This search runs through 9 films that contain tantalum, one PBEsol calculation in Quantum ESPRESSO at a time, until a density of states near the Fermi level of 0.279 states/eV per atom, within 0.030 states/eV per atom, turns up.

Earlier work has calculated the mean nearest-neighbour distance for all candidates. The table lists them.

<table>
<tr><th>candidate</th><th>crystal structure</th><th>film</th><th>mean nearest-neighbour distance (Å)</th></tr>
<tr><td>Ta2CN(11-20)</td><td>P3m1</td><td>9.7 Å</td><td>2.017</td></tr>
<tr><td>TaWMo(010)</td><td>Fmm2</td><td>4.5 Å</td><td>2.599</td></tr>
<tr><td>TaW3(010)</td><td>Cmmm</td><td>9.0 Å</td><td>2.704</td></tr>
<tr><td>TiTaC2(001)</td><td>–</td><td>9 Å, Ti at the surface</td><td>2.117</td></tr>
<tr><td>Ta2Nb2CN3(10-10)</td><td>–</td><td>10 Å, C at the surface</td><td>2.162</td></tr>
<tr><td>Ta2B(001)</td><td>Pbcn</td><td>5.6 Å</td><td>2.219</td></tr>
<tr><td>TaSi2(0001)</td><td>P6_222</td><td>13.1 Å</td><td>2.572</td></tr>
<tr><td>TaNb2Ru9(0001)</td><td>P-3m1</td><td>13.3 Å</td><td>2.641</td></tr>
<tr><td>Ta2WSi6(001)</td><td>C222</td><td>13.0 Å</td><td>2.540</td></tr>
</table>

Among films that contain tantalum, a larger mean nearest-neighbour distance mostly goes with a higher density of states near the Fermi level, according to earlier results. The search uses this to pick its next candidate. The first candidate is Ta2WSi6(001), and its density of states near the Fermi level comes out at 0.597 states/eV per atom. That is too high, so we pick a crystal with a smaller mean nearest-neighbour distance: Ta2Nb2CN3(10-10), with 2.162 Å. It gives 0.376 states/eV per atom. Too high. We turn to TiTaC2(001), whose mean nearest-neighbour distance is smaller at 2.117 Å, and obtain 0.268 states/eV per atom. That matches the target of 0.279 states/eV per atom, and the search ends after three runs.